So for Ti3VO8 (Cm), we're looking for the share of Ti replaced by Hf where the mean nearest-neighbour distance comes out at 1.9384 Å, within 0.0050 Å. The runs are PBE, done in VASP 6.6.1. The choices are 0, 33.3, 66.7 and 100 %. Those are the only settings we can run.

Let's begin at 33.3 %. We get 1.8717 Å. The value is too low. To see which way it moves, we need a second run. At 0 % it's 1.8451 Å. Oops, further off than before. We go the other way, to 100 %. It gives 1.9403 Å. That is close enough to 1.9384 Å. The search is done after three runs.